Searching lead-doped crystals for a given substitution energy

Consider 12 lead-doped crystals. Using MACE-MPA-0 in MACE 0.3.16, we calculate the substitution energy candidate by candidate until one reaches 6.61 eV within 0.20 eV. The change in volume per atom of every candidate is already known from earlier calculations, and the values are collected in the following table.

| candidate | crystal structure | defect | change in volume (%) |
|---|---|---|---|
| GaInAs2 | R3m | Pb-doped, cell of 28 atoms | 1.1 |
| Al3GaO6 | Cm | Pb-doped, cell of 30 atoms | 6.0 |
| InCuO2 | R-3m | Pb-doped, cell of 28 atoms | 3.5 |
| AlGa2In3Sb6 | P3m1 | Pb-doped, cell of 36 atoms | 0.8 |
| AlMoB | Cmcm | Pb-doped, cell of 30 atoms | 2.8 |
| GaAgSe2 | I-42d | Pb-doped, cell of 32 atoms | 2.4 |
| Ti3Sn | P6_3/mmc | Pb-doped, cell of 24 atoms | 0.6 |
| Fe6Ge2B | P-62m | Pb-doped, cell of 27 atoms | 4.6 |
| GeSn | P3m1 | Pb-doped, cell of 24 atoms | 3.0 |
| Al2In3Sb4As | Cm | Pb-doped, cell of 30 atoms | 1.0 |
| CaAl2 | cubic Laves | Pb-doped, cell of 24 atoms | 2.4 |
| AlGa3O6 | R3 | Pb-doped, cell of 40 atoms | 4.6 |

To guide the choice, we use what earlier results for lead-doped crystals show, namely that a larger change in volume per atom usually comes with a higher substitution energy.

The first candidate is Pb-doped Fe6Ge2B, and its substitution energy comes out as 2.43 eV.

Since the result is too low, we choose Pb-doped Al3GaO6, whose change in volume per atom of 6.0 % is larger. The calculation gives 6.53 eV.

This crystal is therefore the one we were looking for.